The question is which of 13 crystals that contain phosphorus has a longitudinal speed of sound of 4.765 km/s, within 0.100 km/s. I calculated the longitudinal speed of sound with PET-OMat-S in UPET, one candidate at a time. The table below lists the volume per atom of each candidate, as known from earlier calculations.

```
candidate     structure  volume per atom (Å³)
Ta2Nb2WP5          R-3m                 16.21
Ga3B2P5             R3m                 17.00
Ru4BiP             P4mm                 16.33
AlGa4InAs5P          Cm                 24.18
BaMnBiP          I4/mmm                 27.52
Al2Ga6AsP7         P3m1                 21.22
FeP              I4/mmm                 12.21
In3SbAsP             Cm                 30.80
In5As3P2           Imm2                 28.33
AlGaInP3           Pmm2                 22.60
K2PbP3             R-3m                 24.48
Ga3InP4            P3m1                 22.24
MgPbAsP      I2_12_12_1                 28.60
```

For crystals that contain phosphorus, earlier results suggest that those with a larger volume per atom mostly have a lower longitudinal speed of sound. That helps narrow down which candidate to try. First up: Al2Ga6AsP7, with a longitudinal speed of sound of 6.078 km/s. That's too high, so next is a crystal with a larger volume per atom: BaMnBiP, at 27.52 Å³. It gives 2.732 km/s. Drawing a straight line through the previous two points, the target should be near a volume per atom of 23.69 Å³. The nearest remaining candidate is AlGa4InAs5P, at 24.18 Å³, which gives 4.794 km/s. This crystal fits 4.765 km/s, which means the search is over after three runs.